Which of 10 crystals of four elements has a transverse speed of sound of 4.542 km/s, within 0.060 km/s, is determined by calculating the transverse speed of sound of one candidate at a time with PBEsol in VASP 6.6.1.

The candidates and their known mean atomic mass are listed below.

```
candidate	mean atomic mass (u)
BaNbPO2 (P4/mmm)	58.64
Ba2ZnTeO6 (Fm-3m)	56.36
AlGaInAs3 (Imm2)	72.72
AlGa4AsP4 (Imm2)	50.47
BaCaZr2O6 (Fm-3m)	45.59
ZnBeCdTe3 (Cc)	94.93
Ga2BAsP2 (I-4m2)	47.85
NaTa2AgO6 (Amm2)	58.88
YSc2GaN4 (Cmmm)	38.07
K4Mg4SbP3 (I4mm)	39.02
```

Among crystals of four elements, a higher mean atomic mass has in earlier results mostly gone with a lower transverse speed of sound, and the choice is made accordingly.

The first calculation, for AlGa4AsP4, gives 3.496 km/s.

This is below the target, so a crystal with a lower mean atomic mass is taken next: YSc2GaN4, with a mean atomic mass of 38.07 u. It gives 4.542 km/s.

With this result the target of 4.542 km/s is met within the tolerance, and the search among the crystals ends here.